Adjusting biaxial strain in the (001) plane to reach a specified volume per atom in W2MoN3 (Amm2)

Which biaxial strain in the (001) plane gives W2MoN3 (Amm2) a volume per atom of 9.905 Å³, to within 0.020 Å³? This is determined by calculations with PBEsol in VASP 6.6.1. Runs are possible at -1, 0, +1 and +2 % only.

Starting at 0 % gives 10.046 Å³. The search moves to -1 %, because the value is too high and stretching a crystal usually gives it more volume. At -1 % the result is 9.914 Å³. This is within the tolerance, and the search ends after two runs.